### The biaxial strain in the (001) plane at which MgZn2CdS4 (I-42m) attains a prescribed minimum direct gap

We determine the biaxial strain in the (001) plane for which the minimum direct gap of MgZn2CdS4 (I-42m) comes to 2.50 eV, within 0.01 eV, by a sequence of calculations with r2SCAN in VASP 6.6.1. At settings other than 0, +0.75, +1.5 and +2.25 %, no runs could be done.

A first run is made at 0 %. It gives 2.62 eV. The value from the first run is too high, and that run used the extreme setting. Accordingly, the search continues on the one remaining side with +1.5 %, which gives 2.55 eV. A straight line fitted through the two latest points meets the target near +2.57 %. The closest setting available, +2.25 %, yields 2.50 eV. With this value the tolerance is met, and the search is complete.

Each of the runs discussed above appears in the table below, in order of execution.

| strain (%) | minimum direct gap (eV) |
|---|---|
| 0 | 2.62 |
| 1.5 | 2.55 |
| 2.25 | 2.50 |